Here the task is to find, among 14 crystals that contain oxygen, a crystal with a band gap of 1.50 eV, within 0.10 eV. The band gap is calculated in VASP 6.6.1 with PBE+D3(BJ), candidate by candidate. All structures used here had first been relaxed with PBEsol.

Below, each candidate is listed with its mean atomic mass, which is already known.

| candidate | structure | mean atomic mass (u) |
|---|---|---|
| Ba8As4H2O | I4/mmm | 94.4 |
| MgZn4CdO6 | Cm | 41.2 |
| NaAgO | P4_2/mmc | 49.0 |
| LiAgCO3 | Cc | 29.1 |
| Li12Au4SO11 | Amm2 | 38.5 |
| GeSnO4 | P2_1/c | 42.6 |
| AlInO3 | P6_3/mmc | 38.0 |
| Ca5CdO6 | Cm | 34.1 |
| MgZnCd2O4 | P3m1 | 47.3 |
| SiGe2SnO8 | Imm2 | 35.0 |
| ZnHgSe2O8 | Pm | 46.0 |
| In3Cu5O4 | Cm | 60.5 |
| Li3AlGa2S5O | Cm | 30.3 |
| SrMgO2 | Pnma | 36.0 |

The choice of candidates rests on earlier results for crystals that contain oxygen: in these, a higher mean atomic mass usually comes with a smaller band gap.

The calculation for the first candidate, LiAgCO3, yields 2.15 eV. The result is too high. The next candidate therefore has a higher mean atomic mass: MgZn4CdO6, at 41.2 u, which gives 0.82 eV. The last two results, joined by a straight line, point to a mean atomic mass of about 35.0 u. The next candidate is SiGe2SnO8, whose mean atomic mass of 35.0 u comes closest, and it gives 1.77 eV. By a linear estimate, a mean atomic mass of about 36.8 u should meet the target. Among the remaining crystals, SrMgO2 lies nearest with 36.0 u. Its result is 3.15 eV. The value for SrMgO2 departs from the target, which the rule of thumb did not predict. The mean atomic mass is thus not all that counts, and the search proceeds. Since the value is too high, Li12Au4SO11 is chosen next for its higher mean atomic mass of 38.5 u. It yields 1.54 eV. The value matches 1.50 eV within the tolerance, so this is the crystal sought.